Which pressure brings the lattice parameter c of Zn3GaInO6 (R3m) to 40.898 Å, give or take 0.060 Å? The answer comes from SevenNet-l3i5 calculations in SevenNet 0.13.0. The data set covers 0, 5, 10 and 15 GPa and no intermediate settings.

A first calculation at 10 GPa yields 41.247 Å. It is known that pressure usually shortens the lattice parameters. With the current value too high, the next setting is 15 GPa, and it gives 40.880 Å. That result is close enough to 40.898 Å, and the search stops after two runs.